For CdSnO2 (P4mm), we look for the pressure at which the volume per atom comes to 15.9 Å³, within 0.1 Å³. Each run is a calculation with r2SCAN+D3(BJ) in VASP. Calculations are available only at the following settings: 0, 1, 2 and 3 GPa.

The search begins at 1 GPa, where the result is 16.2 Å³. The value so far is too high. Since pressure lowers the volume per atom, the next setting should lie on the side this indicates, so we try 3 GPa. It gives 15.6 Å³. From a straight line through the two most recent results, the target lies at about 2.0 GPa. So the next run is at 2 GPa, the nearest available setting. It gives 15.9 Å³. This lies close enough to the target, and we stop here.

All the runs discussed so far appear in the table below, listed in the order they were done.

| pressure (GPa) | volume per atom (Å³) |
|---|---|
| 1 | 16.2 |
| 3 | 15.6 |
| 2 | 15.9 |